The mean nearest-neighbour distance of ZrB2 (P6/mmm) should come to 2.0590 Å, within 0.0006 Å. The question is which strain along [11-20] under uniaxial stress achieves this. Runs with PBE in VASP are used to find out. Settings are fixed in advance. They are 0, +1.2, +2.4 and +3.6 %, and runs are possible at these only.

The opening run uses +2.4 %. It yields 2.0626 Å.

The result lies above the target. A second setting is needed to see the trend. At +3.6 %, the value is 2.0586 Å.

That is close enough to 2.0590 Å. No further runs are needed.